For InSe (P-6m2), we search for the share of In replaced by Ga that gives a band gap of 1.484 eV within 0.060 eV, using HSE06+D3(BJ) in VASP 6.6.1. Before these calculations, we relax all crystal structures with r2SCAN+D3(BJ). A run is possible at 0, 12.5, 50, 87.5 and 100 %, and at no setting in between or beyond.

The first run, at 100 %, gives 1.855 eV.

A value that is too high at the outermost setting leaves only one direction open. The search therefore tries 87.5 % next and obtains 1.680 eV.

That step points the right way but falls short, so we go further, to 12.5 %, which yields 1.152 eV.

A linear estimate from the last two runs puts the target near 60 %. We run at 50 %, the closest setting available, and obtain 1.379 eV.

Between 50 % and 87.5 % the result passes the target of 1.484 eV, but both values stay outside the tolerance and no further setting is available. The best result is 1.379 eV, at 50 %. A straight line through the two results reaches the target at about 63 %.

The following table records all runs from this section in the order they ran.

| share replaced (%) | band gap (eV) |
|---|---|
| 100 | 1.855 |
| 87.5 | 1.680 |
| 12.5 | 1.152 |
| 50 | 1.379 |